### Finding the right pressure for the lattice parameter a of MnNiPdPt (Pmmm)

The question was at which pressure the lattice parameter a of MnNiPdPt (Pmmm) reaches 3.592 Å, to within 0.005 Å. I've tried to answer it with PET-OMat-S calculations in UPET 0.3.1. Bear in mind that the only settings available for runs are 0, 4, 8 and 16 GPa.

To begin with I did a run at 8 GPa and got 3.645 Å.

Because pressure usually shortens the lattice parameters, a value that is too high tells you which side of the range to search. I therefore went to 16 GPa and got 3.594 Å. That falls within the tolerance, so no further runs were needed.